Of 14 films that contain sodium, one is sought whose ionisation energy comes to 7.11 eV, within 0.10 eV. Each candidate is calculated in turn with PBE in VASP 6.6.1. Relaxation of the crystal structures was done first, with PBEsol.

From earlier calculations, the candidates have the following values of band gap:

| candidate | crystal structure | film | band gap (eV) |
|---|---|---|---|
| Na3LiS4(11-20) | P-6m2 | 10.8 Å | 1.2 |
| Na2CdCl4(010) | Pbam | 11.8 Å | 3.9 |
| Na3SbSe4(001) | I-43m | 7.4 Å | 1.6 |
| Na2HCl(11-20) | R-3m | 5.6 Å | 3.0 |
| NaBiS2(11-20) | R-3m | 6.0 Å | 0.5 |
| K2Na3Cl5(001) | – | 14 Å, K at the surface | 4.7 |
| Na3Li2Cl5(001) | – | 14 Å, Li at the surface | 5.0 |
| RbNaLi2O2(100) | Pmn2_1 | 5.2 Å | 1.4 |
| NaLiS2(010) | C2/m | 6.9 Å | 0.9 |
| NaCl(001) | – | 14 Å, Na at the surface | 5.1 |
| NaLaCd4P4(100) | P2/m | 7.0 Å | 1.1 |
| NaNbO3(11-20) | R3c | 11.0 Å | 2.5 |
| NaLiCl2(110) | P4/mmm | 5.4 Å | 5.4 |
| NaAgBrCl(11-20) | R3m | 8.1 Å | 2.4 |

The search is guided by a trend seen in earlier results for films that contain sodium: where the band gap is larger, the ionisation energy is mostly higher as well.

First comes NaLiS2(010). Its ionisation energy is 4.52 eV.

To raise the result, a crystal with a larger band gap is taken: Na2CdCl4(010) (3.9 eV). Its result is 7.05 eV.

Its result meets the target of 7.11 eV within the tolerance, and the search among the crystals ends.